I want to find the share of As replaced by Sb at which InAs (zinc blende) has a longitudinal speed of sound of 3.385 km/s, to within 0.030 km/s. The runs use PET-OMat-S in UPET. Runs are possible only at the following settings: 0, 25, 50, 75 and 100 %.

Starting at 100 %, the calculation gives 3.320 km/s. The value from the first run, taken at an end of the range, was too low. The settings left to try all lie on the same side of it. Of these, 50 % is next, with a result of 3.665 km/s.

The results at 50 % and 100 % bracket the target. A run at 75 %, between the two, gives 3.397 km/s. With this result inside the tolerance, the search is complete after three runs.